## Matching a wanted change in volume per atom among indium-doped crystals

We look among 10 indium-doped crystals for a change in volume per atom of −0.913 %, within 0.100 %. The change in volume per atom is computed for a single candidate at a time, using PBEsol in VASP.

Earlier calculations give the distance to the site's neighbours of each candidate. The table lists them.

| candidate | crystal structure | defect | mean distance to neighbours (Å) |
|---|---|---|---|
| ZrHfO4 | P-4m2 | In-doped, cell of 24 atoms | 2.12 |
| SnPbSeS | R3m | In-doped, cell of 28 atoms | 2.87 |
| Mg3BiSb | P3m1 | In-doped, −0.8% biaxial strain in the (0001) plane, cell of 30 atoms | 3.17 |
| ZrNbO4 | P-4m2 | In-doped, cell of 24 atoms | 2.10 |
| Al3GaO6 | R3 | In-doped, cell of 40 atoms | 2.13 |
| MoPb2 | P6_422 | In-doped, cell of 27 atoms | 3.23 |
| RbSn2P3O12 | R-3 | In-doped, cell of 36 atoms | 2.13 |
| AlGa3O6 | R3 | In-doped, cell of 40 atoms | 2.13 |
| Ni2BiAs | P-6m2 | In-doped, cell of 32 atoms | 2.58 |
| Cd5HgS6 | Pm | In-doped, cell of 24 atoms | 2.52 |

Earlier results give a useful hint, at least for indium-doped crystals. The distances to the site's neighbours and changes in volume per atom mostly move in opposite directions. So a candidate with a larger distance to the site's neighbours likely has a smaller change in volume per atom. The first candidate is In-doped AlGa3O6. Its change in volume per atom comes out at 2.933 %. That is too high. So the next crystal should have a larger distance to the site's neighbours. We pick In-doped MoPb2, with 3.23 Å. It gives −0.886 %. That is close enough to −0.913 %. The search among the crystals ends here.